The aim is to find the biaxial strain in the (001) plane at which the band gap of Si2GeN4 (P2_1/m) reaches 3.215 eV, within 0.020 eV. This is determined by calculations with PBE in VASP. Calculations are available only at the following settings: -2, -1, 0, +1 and +2 %.

Starting at 0 %, the value obtained is 3.474 eV.
Being above the target, this result calls for a second run to show the direction of change. At +1 %, the value is 3.349 eV.
A linear estimate based on the last two results places the target near +2.1 %. The run is made at the closest available setting, +2 %, and yields 3.204 eV.
This value agrees with the target of 3.215 eV within the tolerance, so no further run is required.